Finding a crystal with the wanted mean nearest-neighbour distance among crystals that contain gold

Among 13 crystals that contain gold, we look for one with a mean nearest-neighbour distance of 2.879 Å, to within 0.020 Å. Each candidate is calculated in turn, with MACE-MPA-0 in MACE. We start from the known mean atomic mass of each candidate:

| candidate | structure | mean atomic mass (u) |
|---|---|---|
| Co2Cu3AuSn6 | P312 | 101.5 |
| Li3Au | Fm-3m | 54.4 |
| AuSbTe2 | R3m | 143.5 |
| Li2AlAuAs2 | R3m | 64.6 |
| Rb3AuGe4 | Pmmn | 93.0 |
| Zr4CoAu | I422 | 103.5 |
| CaAu5 | F-43m | 170.8 |
| Fe2CuAuAs2 | P-4m2 | 87.0 |
| Nb6AuPt | Pm-3 | 118.7 |
| Au2Sb | P4/nmm | 171.9 |
| K2MnAuCl6 | P-3m1 | 54.3 |
| TiAu4 | I4/m | 167.1 |
| Al3Au | Cu3Au type | 69.5 |

Among crystals that contain gold, a higher mean atomic mass mostly goes with a larger mean nearest-neighbour distance, according to earlier results. That helps us pick the next candidate.

The first candidate, Li2AlAuAs2, comes out at 2.534 Å. Below the target, so we choose TiAu4, whose mean atomic mass of 167.1 u is higher, and obtain 2.841 Å. Too low, so we move to a higher mean atomic mass and try Au2Sb (171.9 u), which gives 2.885 Å. This is the crystal we were looking for, found after three runs.